For Li2O (antifluorite), the task is to locate the share of O replaced by S that gives a volume per atom of 13.729 Å³, with a tolerance of 0.400 Å³. The runs are done with PBE in the unnamed plane-wave code. Runs exist for 0, 25, 50, 75 and 100 % and for no other settings, so the question has to be answered on this grid.

Our first run is at 50 %. It gives 11.750 Å³. We are below the target, and with only one run the way forward is not clear. At 75 % the value is 13.555 Å³. With this value inside the tolerance, the search is complete after two runs.